A search over the biaxial strain in the (11-20) plane for a chosen density of Si3Ge3N8 (P-6)

For Si3Ge3N8 (P-6), the goal is a density of 4.11 g/cm³ within 0.01 g/cm³, and PET-OMat-S calculations in UPET 0.3.1 are used to find the biaxial strain in the (11-20) plane that achieves it. Only the settings 0, +0.8, +1.6 and +2.4 % were available for the calculations, and any answer must be drawn from them.

The search opens with a run at 0 %, which gives 4.23 g/cm³. The value so far was too high. Because stretching a crystal usually lowers its density, the next run used +1.6 %, which gave 4.15 g/cm³. From the last two runs, a linear estimate puts the target at roughly +2.40 %. At +2.4 %, the closest setting available, the result is 4.11 g/cm³. This meets the target of 4.11 g/cm³ within the tolerance, and the search stops.